# Determination of the biaxial strain in the (0001) plane at which La3Ag3Si2Ge (P-6) attains a prescribed mean nearest-neighbour distance

This problem asks for the biaxial strain in the (0001) plane that brings the mean nearest-neighbour distance of La3Ag3Si2Ge (P-6) to 2.870 Å, within 0.002 Å. Each run is a PBEsol calculation in VASP 6.6.1. A run may be performed at each of the settings -1, -0.5, 0, +0.5 and +1 %, but at no other setting.

The initial calculation at -1 % yields 2.845 Å. With the value too low, the choice of the next setting follows from physics: stretching a crystal usually moves its atoms apart. The run at -0.5 % gives 2.855 Å.

The direction was correct but the step was insufficient. At +0.5 %, further along, the result is 2.876 Å. Taking the last two runs and assuming a straight line, the target is expected near +0.21 %. The nearest possible setting is 0 %, and it gives 2.866 Å. Neither 0 % nor +0.5 % gives a result within the tolerance, although the target of 2.870 Å lies between them and they are neighbours among the available settings. The nearer one is 0 %, with 2.866 Å. By linear interpolation, the target would be reached at about +0.20 %.